## Screening crystals of space group Cmmm for a target density

Suppose a density of 6.4 g/cm³ is required, within 0.2 g/cm³. Which of 12 crystals of space group Cmmm provides it? We calculate candidates one at a time, using VASP with PBEsol.

The mean atomic mass of each candidate is already known and listed below.

| candidate | mean atomic mass (u) |
|---|---|
| Ti3SnO8 | 32.5 |
| Mg3PbSe2S2 | 62.8 |
| NbSeO | 62.6 |
| Y3ZrN4 | 51.7 |
| ZnPb3Te4 | 149.7 |
| K6BrCl5 | 41.0 |
| MnFeCo | 56.6 |
| MgBeC4 | 13.6 |
| Fe2Ni5Pt | 75.0 |
| Mn2SnS4 | 51.0 |
| GaIn3P4 | 67.3 |
| HfTiTe4 | 122.8 |

Here we rely on earlier results for crystals of space group Cmmm, in which a higher mean atomic mass mostly goes together with a higher density.

A first calculation on MgBeC4 returns 2.0 g/cm³. To bring the value up, the next candidate has a higher mean atomic mass: Fe2Ni5Pt (75.0 u). It returns 11.0 g/cm³. By a straight line through the two latest results, the target lies near a mean atomic mass of 43.6 u. Trying K6BrCl5 (41.0 u) gives 2.5 g/cm³. A straight line through the last two results puts the target at a mean atomic mass of about 56.6 u. Of the remaining candidates, MnFeCo (56.6 u) comes nearest and gives 8.7 g/cm³. From a linear estimate, the target corresponds to a mean atomic mass near 50.8 u. The closest remaining crystal is Mn2SnS4, at 51.0 u, and its result is 4.5 g/cm³. Too low, then. Next is Y3ZrN4, whose mean atomic mass of 51.7 u is higher, and it yields 6.4 g/cm³. Since this crystal meets the target, the search is complete after six runs.